The aim here is to identify, among 10 crystals that contain cadmium, a crystal whose mean nearest-neighbour distance equals 2.0494 Å within 0.0300 Å. Candidates are calculated one after another with PBE in SIESTA 5.4.2. The following table lists the candidates together with their known mean atomic mass.

\begin{tabular}{lrr}
\hline
candidate & structure & mean atomic mass (u) \\
\hline
Mg3CdSe2S2 & Cmm2 & 50.92 \\
CdS & rock salt & 72.23 \\
Sr2AlCdBi4 & I-4m2 & 143.82 \\
CdHgS2 & P-4m2 & 94.28 \\
AlGaCd3SnO8 & Cm & 48.62 \\
Mg3CdF8 & Pmmm & 28.11 \\
Li2CdSn & Heusler & 61.25 \\
CaCd2PbO4 & P4/mmm & 67.01 \\
Zn4CdSeS4 & Cm & 58.11 \\
TiCdCu2S4 & I-42m & 51.95 \\
\hline
\end{tabular}

Earlier results for crystals that contain cadmium show that those with a higher mean atomic mass mostly have a larger mean nearest-neighbour distance, and this guides the choice of candidates.

The first calculation, for CaCd2PbO4, gives a mean nearest-neighbour distance of 2.3231 Å. Since the value exceeds the target, the next candidate should have a lower mean atomic mass. The choice falls on AlGaCd3SnO8 (48.62 u), which gives 2.0340 Å. This crystal thus satisfies the criterion, and the search ends here.